I searched 12 films with (110) faces for a surface energy of 0.54 J/m², allowing 0.06 J/m² either way, calculating one candidate at a time with SevenNet-0+D3(BJ) in SevenNet.

Earlier calculations give the mean nearest-neighbour distance for all candidates. I list them below.

| candidate | crystal structure | film | mean nearest-neighbour distance (Å) |
|---|---|---|---|
| Ba2YNbO6(110) | Fm-3m | 11.9 Å | 2.18 |
| ZrNF(110) | half-Heusler | 7.3 Å | 2.08 |
| SiGeO4(110) | C222_1 | 5.0 Å | 1.67 |
| Al2O3(110) | C2/m | 5.7 Å | 1.79 |
| Ca3BN3(110) | P4/mmm | 5.0 Å | 1.87 |
| Cs3I2Br(110) | P4/mmm | 9.4 Å | 3.82 |
| Sc3Al2N5(110) | C2/m | 11.6 Å | 2.01 |
| Cs2TiBr2Cl4(110) | Imm2 | 12.0 Å | 2.68 |
| TiO2(110) | P4_2/mnm | 13.0 Å | 1.87 |
| LiCl(110) | rock salt | 14.6 Å | 2.45 |
| RbI(110) | CsCl type | 9.2 Å | 3.78 |
| HfSiO4(110) | I4_1/amd | 4.7 Å | 1.73 |

I chose candidates using a trend from earlier results for films with (110) faces. Within this group, a larger mean nearest-neighbour distance is mostly accompanied by a lower surface energy.

The search began with Ba2YNbO6(110), which gave a surface energy of 1.42 J/m². To bring the value down, I turned to a crystal with a larger mean nearest-neighbour distance. That was Cs2TiBr2Cl4(110), at 2.68 Å, which gave 0.14 J/m². From a linear estimate through the last two results, the target lies near a mean nearest-neighbour distance of 2.52 Å. The closest remaining candidate is LiCl(110), at 2.45 Å. It gave 0.55 J/m². Since this result is within the tolerance, I stopped here. This is the crystal the search was for.